The task is to find the strain along [100] under uniaxial stress at which NbW2Mo2 (Fmmm) has a density of 13.20 g/cm³, to within 0.01 g/cm³. Calculations with PBE, performed in VASP 6.6.1, provide the answer. The setup permits calculations at -1, 0, +1 and +2 %, and no other values can be chosen.

We begin at 0 % and obtain 13.26 g/cm³. The value obtained so far is too high. Since stretching a crystal usually lowers its density, the next run uses +2 %, which gives 13.14 g/cm³. According to a straight line through the last two points, the target lies at roughly +1.0 %. At +1 %, the nearest available setting, the value is 13.20 g/cm³. This agrees with the target of 13.20 g/cm³ within the tolerance, which concludes the search after three runs.

For reference, the following table summarises every run in the sequence in which it was performed.

| strain (%) | density (g/cm³) |
|---|---|
| 0 | 13.26 |
| 2 | 13.14 |
| 1 | 13.20 |